## Search over share of N replaced by C for a target density of states near the Fermi level of ScN (rock salt)

Runs with PBE in FLEUR MaX-R8.1 were carried out on ScN (rock salt) to find the share of N replaced by C that gives a density of states near the Fermi level of 0.612 states/eV per atom, within 0.020 states/eV per atom. For this question, results can be obtained at 25, 50, 75 and 100 % only.

A first run was made at 50 %, giving 0.441 states/eV per atom.

A second run at 25 % was needed, because the value was too low and one run alone gives no direction. It yielded 0.251 states/eV per atom.

A straight line through the last two runs reaches the target at about 72 %. The nearest available setting, 75 %, was run next and gave 0.600 states/eV per atom.

The result lies within the tolerance of the target, and no further runs are made. In total, three runs were required.